Selecting from films that contain cadmium by surface energy

Exercise: search 9 films that contain cadmium for a surface energy of 0.348 J/m². The tolerance is 0.010 J/m². We calculate one candidate at a time with PBE+D3 in SIESTA 5.4.2. Earlier calculations provide one number per candidate, the mean nearest-neighbour distance. The table shows them.

<table>
<tr><th>candidate</th><th>crystal structure</th><th>film</th><th>mean nearest-neighbour distance (Å)</th></tr>
<tr><td>CdHgTeS(11-20)</td><td>R3m</td><td>8.7 Å</td><td>2.602</td></tr>
<tr><td>CdO(110)</td><td>zinc blende</td><td>7.3 Å</td><td>2.163</td></tr>
<tr><td>MgZn3CdSe5(11-20)</td><td>R3m</td><td>8.2 Å</td><td>2.479</td></tr>
<tr><td>Cd2PI(11-20)</td><td>R3m</td><td>4.3 Å</td><td>2.584</td></tr>
<tr><td>CdS(110)</td><td>zinc blende</td><td>12.4 Å</td><td>2.513</td></tr>
<tr><td>CdHgSeS(11-20)</td><td>R3m</td><td>4.2 Å</td><td>2.543</td></tr>
<tr><td>CdSO4(100)</td><td>Pmn2_1</td><td>6.6 Å</td><td>1.635</td></tr>
<tr><td>ZnCdTeSe(11-20)</td><td>R3m</td><td>6.4 Å</td><td>2.563</td></tr>
<tr><td>Cd4SeS3(010)</td><td>Cm</td><td>6.4 Å</td><td>2.527</td></tr>
</table>

Earlier results for films that contain cadmium show a trend. Those with a larger mean nearest-neighbour distance mostly have a lower surface energy. We use this to guide the choice.

The first candidate is CdS(110). Its surface energy comes out as 0.616 J/m².

We are above the target. We therefore move to a larger mean nearest-neighbour distance. The candidate CdHgTeS(11-20) has 2.602 Å and gives 0.318 J/m².

We draw a straight line through the last two results. It reaches the target near a mean nearest-neighbour distance of 2.593 Å. The closest candidate left is Cd2PI(11-20) (2.584 Å), which gives 0.351 J/m².

The tolerance is met. We have found the crystal after three runs.